The task was to determine at which thickness of a film with (11-20) faces HfNbCN (R3m) has a work function of 3.510 eV to within 0.020 eV. I answered it with r2SCAN runs in the unnamed code. Before these calculations, I relaxed all structures with PBEsol. The available settings are limited to 4.8, 6.3, 7.9 and 9.5 Å, and I have no runs at any other value.

The first run, at 7.9 Å, gave 3.307 eV. The value is below the target. To find the direction, I tried 9.5 Å, which gave 3.244 eV. Wrong direction. The run at 4.8 Å, on the other side, gave 3.608 eV. Since 4.8 Å and 7.9 Å bracket the target, I tried 6.3 Å, between them, and got 3.509 eV. The result lies within the tolerance of the target, so no further runs are needed.